Here is the question. Which of these 15 point defects in crystals that contain selenium has a change in volume per atom of -0.885 %, within 0.200 %? We calculate the change in volume per atom one candidate at a time, with rev-vdW-DF2 in VASP.

The table below lists the distance to the site's neighbours for each candidate. These values come from earlier calculations.

```
candidate   crystal structure                                                             defect  mean distance to neighbours (Å)
NbMo3Se4S4                 Pm                                                           12.5% Sb                            2.885
WSeS                    P-3m1                                         As-doped, cell of 24 atoms                            2.561
VWSe2S2                  P3m1                                                            12.5% P                            2.322
CrWSe4                  P-6m2                                         Br-doped, cell of 24 atoms                            2.614
HfPtTeSe3                  Pm                                                            8.33% I                            2.826
TaWSe2S2                 P3m1                                         Cl-doped, cell of 24 atoms                            2.507
TiMoSe4                 P-6m2                                          V-doped, cell of 24 atoms                            2.509
SnSe2               CdI2 type                                         Pd-doped, cell of 27 atoms                            2.557
InGe2BiSe5               P3m1                                                             25% Sb                            2.804
TiSnSe3S                   Pm                                                           16.7% As                            2.662
TaMoSe4                 P-3m1                                                           4.17% Bi                            3.039
MgIn2Se4                 R-3m                                         Ga-doped, cell of 28 atoms                            2.710
SnSe                   I4/mmm                 12.5% Al, +0.75% biaxial strain in the (001) plane                            2.885
MoSeS                   P-6m2  P-doped, +2% biaxial strain in the (0001) plane, cell of 24 atoms                            2.401
ZrPtSe3S                 P3m1                                          I-doped, cell of 24 atoms                            2.730
```

We can lean on earlier results for point defects in crystals that contain selenium. In those, the change in volume per atom is mostly larger where the distance to the site's neighbours is larger. So we pick candidates with that in mind.

We calculate Cl-doped TaWSe2S2 first and get -1.513 %. Too low. We move to As-doped WSeS, whose distance to the site's neighbours is larger at 2.561 Å. That gives -0.772 %. That is close enough to the target. This crystal is the one, and it took two runs to find.